### Crystals that contain zinc: screening by Young's modulus

The aim is to find which of 12 crystals that contain zinc has a Young's modulus of 121.91 GPa, within 4.00 GPa. The Young's modulus is calculated for one candidate at a time with PBEsol in the unnamed plane-wave code.

The candidates and their formation energies, taken from earlier calculations, are as follows.

```
candidate      structure  formation energy (eV/atom)
ZnAl2Te4           P-42m                     −0.4043
BaZn2Ni              R3m                     −0.1836
SrZnSO              Cmcm                     −1.8460
Zn2SiGeP4            I-4                     −0.2669
Zn3BeS4            P-43m                     −0.8832
Mg3ZnF8             Immm                     −3.2250
ZnBe2CdTe2Se2         Cm                     −0.4800
Zn2SnO4             Pbam                     −1.5541
Mg2ZnHgTeS3           Cm                     −0.8314
Zn3Be2SeS4           R3m                     −0.8430
MgZn3SiSnO8          R3m                     −1.9171
ZnBeS2            Pmc2_1                     −0.9492
```

Previous results for crystals that contain zinc show formation energy and Young's modulus varying in opposite directions in most cases, those with a higher formation energy having a lower Young's modulus. This was used to direct the search.

1. The search begins with BaZn2Ni, which gives 47.46 GPa.
2. The value falls short of the target. The next candidate therefore has a lower formation energy: MgZn3SiSnO8, at −1.9171 eV/atom, which gives 146.96 GPa.
3. The straight line through the two latest results indicates a formation energy of about −1.4807 eV/atom. Among those left, Zn2SnO4, at −1.5541 eV/atom, is nearest. It yields 160.75 GPa.
4. Contrary to the rule of thumb, Zn2SnO4 gives a value further from the target. The formation energy is therefore not the sole factor, and the search goes on. Since the result is too high, ZnBe2CdTe2Se2 is chosen next for its higher formation energy of −0.4800 eV/atom. Its calculated value is 74.72 GPa.
5. By a straight line through the last two points, the target corresponds to a formation energy of about −1.0692 eV/atom. ZnBeS2, with −0.9492 eV/atom, is the closest of the remaining crystals and gives 118.02 GPa.

Its value lies within the tolerance, and it is thus the crystal sought.